Which of 14 crystals of space group Pm has a density of 5.92 g/cm³, within 0.20 g/cm³? We calculate the density one candidate at a time with PBE in CP2K.

The following table gives the mean atomic mass, known in advance, for each candidate.

| candidate | mean atomic mass (u) |
|---|---|
| PdRu3Si2Ge2 | 76.4 |
| NiPd2IrSi4 | 72.0 |
| Ni2Pt2Si3Ge | 83.1 |
| ZrNb2Pb3O9 | 69.5 |
| ZrHf3Si4 | 92.4 |
| Al5CuRh2 | 50.5 |
| Hf3Ge3N8 | 61.8 |
| Pd4SiGe3 | 84.0 |
| AlGaAsN | 46.4 |
| Si6GeC | 31.6 |
| Ga5InAs4N2 | 65.9 |
| Zn4TeSeS2 | 66.5 |
| ReMoSbS2 | 93.6 |
| TaNiSiGe | 85.1 |

The choice of candidates follows earlier results for crystals of space group Pm, in which those with a higher mean atomic mass mostly show a higher density.

1. The first candidate is Pd4SiGe3, and its density comes out as 8.48 g/cm³.
2. The result is too high. Next comes Hf3Ge3N8, whose mean atomic mass is lower at 61.8 u, and it yields 6.98 g/cm³.
3. A straight line through the last two results puts the target at a mean atomic mass of about 46.1 u. Of the crystals left, AlGaAsN comes nearest, with 46.4 u. It gives 4.63 g/cm³.
4. From the last two points, a straight line gave about 54.9 u for the mean atomic mass at the target. Al5CuRh2, with 50.5 u, was nearest among those left and gave 5.84 g/cm³.

The search therefore ends with this crystal as the one we are looking for.